We searched for the strain along [111] under uniaxial stress that gave Ba2ZrPbO6 (Fm-3m) a minimum direct gap of 2.883 eV, within 0.005 eV. The calculations used r2SCAN in the unnamed code. Runs were possible only at -1, -0.5, 0, +0.5 and +1 %.

The first run was at +0.5 %. It gave 2.808 eV. The value lay below the target. One run could not tell us which way to move. At +1 %, we got 2.781 eV. A linear estimate put the target at about -0.89 %. The next run used -1 %, the nearest setting. Result: 2.881 eV. The result was close enough to the target of 2.883 eV. The search ended after three runs.